Screening crystals that contain aluminium by heat capacity at 300 K

Our goal is a heat capacity at 300 K of 21.9 J/(K·mol of atoms), within 0.3 J/(K·mol of atoms), among 12 crystals that contain aluminium. We run PET-OMAD-S in UPET on one candidate at a time.

For each candidate, the volume per atom is known from previous calculations:

| candidate | structure | volume per atom (Å³) |
|---|---|---|
| Al3P2N | P3m1 | 16.8 |
| Al3Ag | P4/mmm | 16.1 |
| ScAlIn2 | P4/mmm | 20.3 |
| Al4Sb3P | P-43m | 26.7 |
| InAlN2 | I-42d | 12.7 |
| ScAl3N4 | Cm | 11.3 |
| TaAl3 | I4/mmm | 15.6 |
| AlNi | Pmmn | 11.9 |
| Al2Ru | Fddd | 13.7 |
| Al3Ni2 | P-3m1 | 13.5 |
| NbAl3 | I4/mmm | 15.7 |
| AlGa3Sb4 | R3m | 28.7 |

Among crystals that contain aluminium, a larger volume per atom mostly goes with a higher heat capacity at 300 K, according to earlier results. That helps us decide which candidate to try.

The first candidate is ScAlIn2, and its heat capacity at 300 K comes out as 24.4 J/(K·mol of atoms). That is too high, so we move to a crystal with a smaller volume per atom: Al2Ru, at 13.7 Å³. It gives 21.8 J/(K·mol of atoms). That matches the target within the tolerance, and the search ends with this crystal.